The aim here is to find the biaxial strain in the (001) plane at which the volume per atom of ZrTiSi2Ge2 (F222) reaches 16.27 Å³, to within 0.04 Å³. This was done with calculations using PET-OMat-S in UPET 0.3.1. It should be said that runs could only be carried out at -1.5, -0.75, 0, +0.75 and +1.5 %, and no intermediate settings were considered.

The search began with a run at 0 %, giving 16.45 Å³.

It is known that stretching a crystal usually gives it more volume. As the result up to this point was too high, this pointed towards −0.75 %, which gave 16.25 Å³.

This is within the tolerance, so the search ended here.